**Target volume per atom for GaIn3Te4 (Pmmm) through adjustment of the strain along [010] under uniaxial stress**

The question here is at which strain along [010] under uniaxial stress the volume per atom of GaIn3Te4 (Pmmm) reaches 27.945 Å³, within 0.020 Å³. We answer it with PBEsol calculations in VASP. We can run the calculation at -2.4, -1.6, -0.8 and 0 %, and at no other setting.

The first run, at 0 %, gives 28.149 Å³. The result so far is too high, and stretching a crystal usually gives it more volume. On that basis the search continues with −0.8 %, which returns 28.057 Å³. A linear estimate from the last two runs puts the target near −1.77 %. We run at −1.6 %, the closest setting available, and get 27.954 Å³. That is close enough to the target of 27.945 Å³, and the search stops after three runs.